Calculations with PET-OMat-S in UPET are used to locate the biaxial strain in the (110) plane at which the density of GdVO4 (I4_1/amd) reaches 5.25 g/cm³ to within 0.01 g/cm³. Runs are limited to -2, -1, 0, +1 and +2 %, and no intermediate settings are available.

We begin at 0 %, which gives 5.29 g/cm³. Physically, stretching a crystal usually lowers its density. As the value so far is too high, the next run was made with +2 %, which yields 5.22 g/cm³. From the last two runs, a linear estimate puts the target at roughly +1.1 %. The run at +1 %, the nearest available setting, gives 5.25 g/cm³. The target value is thus reached within the tolerance, and the search ends at this point.